**The lattice parameter c of Co2NiSi6 (P-3m1) as a function of pressure: locating a target value**

Our question concerns Co2NiSi6 (P-3m1): which pressure yields a lattice parameter c of 9.255 Å within 0.006 Å? We proceed by running MACE-MPA-0 calculations in MACE. Calculations are available only at 0, 2, 4, 6 and 8 GPa, so the answer has to be one of these settings.

The search opens with a run at 0 GPa, which gives 9.341 Å. At present the result is too high. We know that pressure usually shortens the lattice parameters, and this points towards 4 GPa. That setting gives 9.280 Å. From a straight line through the two latest points, the target should lie at roughly 5.6 GPa. A run at 6 GPa, the nearest setting to this, yields 9.253 Å. Since this is within the tolerance of the target value, the search is complete after three runs.